## Looking through crystals that contain lead for the right maximum zone-centre phonon frequency without LO shift

This example shows how to search 10 crystals that contain lead for a maximum zone-centre phonon frequency without LO shift of 590.11 cm⁻¹, to within 20.00 cm⁻¹, by calculating the maximum zone-centre phonon frequency without LO shift of one candidate at a time with PET-OMAD-S in UPET.

From earlier calculations we already know the mean nearest-neighbour distance of each candidate:

| candidate | structure | mean nearest-neighbour distance (Å) |
|---|---|---|
| SnPbS4 | I-4 | 2.43 |
| ZrPbSbN | P3m1 | 2.42 |
| BePbTeS | R3m | 2.36 |
| Li3Pb | Fm-3m | 2.86 |
| CsRbPbI5Br | Imm2 | 3.15 |
| ZnHg2PbS4 | R3m | 2.50 |
| Ge4PbTe2Se3 | R3m | 2.81 |
| CdPb4Se5 | I-4m2 | 2.85 |
| Ti2CdPb | Pmmm | 2.95 |
| CaPb3 | Cu3Au type | 3.44 |

Among crystals that contain lead, a larger mean nearest-neighbour distance has mostly gone with a lower maximum zone-centre phonon frequency without LO shift in earlier results, and this helps us decide what to try next.

The first candidate is CaPb3. Its maximum zone-centre phonon frequency without LO shift comes out as 144.53 cm⁻¹. The result is below the target, so the next candidate should have a smaller mean nearest-neighbour distance. We choose ZnHg2PbS4, with 2.50 Å, and get 306.66 cm⁻¹. Since the value is too low, we look for a smaller mean nearest-neighbour distance. BePbTeS has 2.36 Å, and its result is 583.52 cm⁻¹. That falls within the tolerance, so the search among the crystals is complete.